# Locating the strain along [010] under uniaxial stress at which HfO2 (Pca2_1) attains a given minimum direct gap

At what strain along [010] under uniaxial stress does the minimum direct gap of HfO2 (Pca2_1) reach 6.181 eV, within 0.006 eV? We answer this with mBJ calculations in VASP 6.6.1. Prior to these calculations, the structures were relaxed with r2SCAN. Runs are limited to -3, -2, -1 and 0 %, and no intermediate settings are available.

The first run, at -3 %, gives 6.128 eV. At the extreme setting used first, the value was too low. Settings on one side are therefore the only ones left, and -2 % was tried next. It gave 6.184 eV. This agrees with the target of 6.181 eV within the tolerance, and the search ends after two runs. An interpolation between the runs places the exact value of 6.181 eV at about -2.05 %.